For Cs2O (R-3m), the task is to tune the share of Cs replaced by Rb until the lattice parameter c is 20.6667 Å, within 0.1000 Å. Each setting is calculated with PBEsol in VASP 6.6.1. We can run the calculation at 0, 25, 62.5 and 87.5 %, but not at settings between these values.

The first run, at 25 %, gives 20.3422 Å. The result falls short of the target, but one run alone cannot show which way to move. We therefore ran 0 %, which gives 20.6582 Å. This result is inside the tolerance, so the search is complete.